Calculations with LAK in VASP, one candidate at a time, should find which of 10 crystals with the rock-salt structure that contain tellurium has a volume per atom of 26.9 Å³ within 0.4 Å³.

Each candidate comes with a known mean atomic mass, as listed below:

```json
[
  {"candidate": "BiTe", "mean atomic mass (u)": 168},
  {"candidate": "MgTe", "mean atomic mass (u)": 76},
  {"candidate": "GeTe", "mean atomic mass (u)": 100},
  {"candidate": "InTe", "mean atomic mass (u)": 121},
  {"candidate": "SrTe", "mean atomic mass (u)": 108},
  {"candidate": "CaTe", "mean atomic mass (u)": 84},
  {"candidate": "CdTe", "mean atomic mass (u)": 120},
  {"candidate": "YTe", "mean atomic mass (u)": 108},
  {"candidate": "PbTe", "mean atomic mass (u)": 167},
  {"candidate": "LaTe", "mean atomic mass (u)": 133}
]
```

Earlier results for crystals with the rock-salt structure that contain tellurium show that those with a higher mean atomic mass mostly have a larger volume per atom, and this guides the choice of the next candidate. For GeTe, the first candidate, the calculated volume per atom is 28.5 Å³. A lower mean atomic mass should bring the value down, so we try CaTe (84 u) and find 33.4 Å³. Here the rule of thumb fails: CaTe moves away from the target, which shows that the mean atomic mass is only part of the picture. Since the value is too high, we choose MgTe, with a lower mean atomic mass of 76 u. The calculation gives 27.1 Å³. This crystal is therefore the one the search looks for.